For SrHfO3 (R-3) I looked for the biaxial strain in the (0001) plane that gives a birefringence of -0.109, accepting a deviation of up to 0.002. The calculations were done with r2SCAN in the unnamed plane-wave code. My runs are limited to -1, 0, +1 and +2 %.

Starting point: 0 %, with a result of -0.089.

The value is above the target. With only one point I cannot tell which way to move, so I ran a second calculation at +1 %, which gives -0.100.

The straight line through the last two results meets the target at about +1.8 %. At +2 %, the closest setting, the result is -0.110.

With -0.110 at +2 %, the target of -0.109 is met.